Calculations with PET-OMat-S+D3(BJ) in UPET were performed for one candidate at a time, to identify which of 8 crystals that contain bromine has a bulk modulus of 13.8 GPa within 0.5 GPa. The volume per atom of each candidate, taken from earlier calculations, is listed below.

| candidate | structure | volume per atom (Å³) |
|---|---|---|
| MgSn2I3Br3 | P31m | 34.6 |
| NbBr2Cl2 | Cm | 27.2 |
| Zn6P3Br2Cl | P31m | 23.0 |
| Mg2BrCl3 | P3m1 | 23.0 |
| Cs2SnBr6 | Fm-3m | 36.2 |
| Cs2Ca2Br5Cl | I4/mmm | 35.9 |
| Cs2SnPbBr6 | P4/m | 39.5 |
| Cs3BrCl2 | Immm | 44.3 |

For crystals that contain bromine, earlier results indicate that the bulk modulus tends to be lower when the volume per atom is larger. This was used to select the next candidate.

For Cs2Ca2Br5Cl, the first candidate, the calculated bulk modulus is 22.2 GPa.

Since the value exceeds the target, Cs3BrCl2 was taken next because of its larger volume per atom of 44.3 Å³. The result is 13.5 GPa.

This crystal is the one sought, and the search ends after two runs.